# Candidates from point defects in crystals that contain copper for a required maximum gap near the Fermi level

Aim: among 13 point defects in crystals that contain copper, find one with a maximum gap near the Fermi level of 0.72 eV (tolerance 0.04 eV). Each candidate is calculated in turn with r2SCAN+D3(BJ)-ATM, using the unnamed plane-wave code. From previous calculations, the change in volume per atom of each candidate is as follows.

| candidate | crystal structure | defect | change in volume (%) |
|---|---|---|---|
| AlCuSe2 | I-42d | Cd-doped, cell of 40 atoms | 2.65 |
| CuSbS2 | Pnma | 6.25% I | 3.72 |
| GaCuSeS | Cc | I-doped, +0.75% biaxial strain in the (001) plane, cell of 32 atoms | 3.09 |
| CuAgHgSiSe4 | I-4 | Cd-doped, cell of 32 atoms | -0.15 |
| CdCu2GeS4 | Pmn2_1 | As-doped, cell of 32 atoms | 0.92 |
| Cu2ZnSnSe4 | I-4 | Mg-doped, cell of 40 atoms | -0.67 |
| AlCu2BS4 | I-4 | Sn-doped, cell of 32 atoms | 2.93 |
| Ga2CuAgTe2Se2 | C2 | I-doped, cell of 40 atoms | 1.28 |
| CuBC4N4 | P-43m | Se-doped, cell of 40 atoms | 3.58 |
| CdCu2SnSe4 | I-42m | Bi-doped, cell of 32 atoms | 1.29 |
| VCu3S4 | P-43m | Sn-doped, cell of 32 atoms | 2.11 |
| Cu2O | Pn-3m | 6.25% Be | -2.63 |
| GaCuSe2 | I-42d | Hg-doped, cell of 32 atoms | 1.43 |

Earlier results for point defects in crystals that contain copper show that those with a larger change in volume per atom mostly have a larger maximum gap near the Fermi level. Used this to choose the next candidate.

1. For Cd-doped CuAgHgSiSe4, taken first, the calculated maximum gap near the Fermi level is 0.28 eV.
2. That is below the target. Moved to a larger change in volume per atom with Sn-doped VCu3S4, at 2.11 %. Result: 1.24 eV.
3. A straight line through the last two results puts the target at a change in volume per atom of about 0.89 %. Nearest of those left is As-doped CdCu2GeS4, at 0.92 %, and it gives 0.73 eV.

This crystal meets the target of 0.72 eV. Search ended after three runs.